# Finding the share of Ta replaced by Nb that gives Ta2O5 (Pbam) the formation energy we want

Our goal here is a formation energy of -2.658 eV/atom for Ta2O5 (Pbam), within 0.010 eV/atom. We vary the share of Ta replaced by Nb and calculate each setting with PBEsol in CP2K 2026.2. Here the calculations cover 0, 25, 50, 75 and 100 % and no other settings.

The first run, at 50 %, gives -2.724 eV/atom. We need a higher value but can't tell the direction from one run, so we check 0 %. It gives -2.860 eV/atom. The linear estimate from the last two runs puts the target at about 74 %. So we go to 75 %, the nearest setting we have, which gives -2.659 eV/atom. This one lands close enough to -2.658 eV/atom, inside the tolerance, and the search ends.